Task: among 12 crystals that contain indium, find one with a formation energy of -0.3877 eV/atom (tolerance 0.0700 eV/atom). Method: r2SCAN+D3(BJ)-ATM, in the unnamed code, one candidate per run. The mean nearest-neighbour distance of each candidate is known from earlier calculations:

| candidate | structure | mean nearest-neighbour distance (Å) |
|---|---|---|
| In4CdSb4S | R3m | 2.7315 |
| InCuTe2 | I-42d | 2.6327 |
| Ga3InO6 | R-3 | 1.9503 |
| Al2InAsP2 | P3m1 | 2.3968 |
| Ga5In3Te2Se2S4 | P3m1 | 2.5151 |
| Al2Ga2InAs5 | Imm2 | 2.4687 |
| GaInGe2Te6 | P312 | 2.6138 |
| AlInCdO4 | R3m | 1.9896 |
| In2SeS | P3m1 | 2.5838 |
| ScAlIn2N4 | Fmmm | 2.1698 |
| InBrO | Fddd | 2.3315 |
| Ga3InTeSe3 | P3m1 | 2.5281 |

Trend for crystals that contain indium from earlier results: larger mean nearest-neighbour distance, mostly higher formation energy. The candidates are chosen accordingly. For In2SeS, the first candidate, the formation energy is -0.7045 eV/atom. Below the target, so the choice moves to a larger mean nearest-neighbour distance. In4CdSb4S (2.7315 Å) gives -0.3039 eV/atom. Estimate (straight line, last two results): mean nearest-neighbour distance of 2.7006 Å. Remaining candidate closest to it: InCuTe2, 2.6327 Å. Result: -0.3437 eV/atom. This crystal is the one sought, and the search ends.